To find the share of As replaced by P that brings the lattice parameter a of CaAs3 (C2/m) to 9.0380 Å (tolerance 0.0200 Å), we ran a series of PBEsol calculations in VASP. Within this study, runs can be made at 0, 16.7, 66.7, 83.3 and 100 % and at no other setting.

Our initial setting of 83.3 % gives 8.6885 Å. To establish a direction after this too-low value, we calculated at 66.7 %, obtaining 8.7419 Å.

The last step went in the right direction but not far enough, so we continued to 0 %, which gives 9.0834 Å. A straight line through the last two runs reaches the target at about 9 %. The nearest available setting, 16.7 %, gives 9.0318 Å. Since this result is within the tolerance, no further runs were needed. In total, the search took four runs.

In the following table, the runs are collected in the order in which they were carried out.

| share replaced (%) | a (Å) |
|---|---|
| 83.3 | 8.6885 |
| 66.7 | 8.7419 |
| 0 | 9.0834 |
| 16.7 | 9.0318 |